### Which of the films that contain fluorine reaches a chosen ionisation energy

The task is to find, among 8 films that contain fluorine, a crystal with an ionisation energy of 6.717 eV within 0.080 eV. We use r2SCAN+rVV10 in the unnamed plane-wave code and treat the candidates one by one.

The starting point is the mean nearest-neighbour distance of each candidate, which earlier calculations supply as follows.

| candidate | crystal structure | film | mean nearest-neighbour distance (Å) |
|---|---|---|---|
| Cs2PtBr4F2(110) | – | 8 Å, F at the surface | 2.472 |
| Cs2SiF6(110) | Fm-3m | 6.3 Å | 1.988 |
| CaClF(11-20) | P6_3/mmc | 9.8 Å | 2.420 |
| CaF2(110) | fluorite | 3.8 Å | 2.217 |
| SrGeF6(001) | Fm-3m | 12.6 Å | 1.864 |
| Cs3AlF6(110) | Fm-3m | 6.5 Å | 2.130 |
| BaNiF6(11-20) | R-3m | 3.7 Å | 1.894 |
| NaMgF3(001) | Pnma | 10.7 Å | 2.010 |

The choice of the next candidate follows a trend seen in earlier results for films that contain fluorine: a larger mean nearest-neighbour distance mostly comes with a lower ionisation energy. A first calculation, for SrGeF6(001), returns 9.202 eV. Since the result exceeds the target, the next candidate has a larger mean nearest-neighbour distance. We take CaClF(11-20) (2.420 Å) and find 6.764 eV. The crystal therefore satisfies the condition, and the search stops here.